The Fermi velocity of InTe (rock salt) as a function of pressure: locating a target value

Our question concerns InTe (rock salt): which pressure yields a Fermi velocity of 11.5 ×10⁵ m/s within 0.1 ×10⁵ m/s? We proceed by running PBEsol calculations in Quantum ESPRESSO. Since calculations could be done at 0, 1, 2 and 4 GPa only, the question must be answered among these values.

Starting at 0 GPa, we find 10.5 ×10⁵ m/s. 2 GPa comes next, because the first run sat at an extreme of the range and fell short. It gives 11.0 ×10⁵ m/s. A linear estimate based on the last two results gives about 4.0 GPa. The closest setting available is 4 GPa, and there the result is 11.4 ×10⁵ m/s. We have thus reached 11.5 ×10⁵ m/s within the tolerance, and the search finishes here.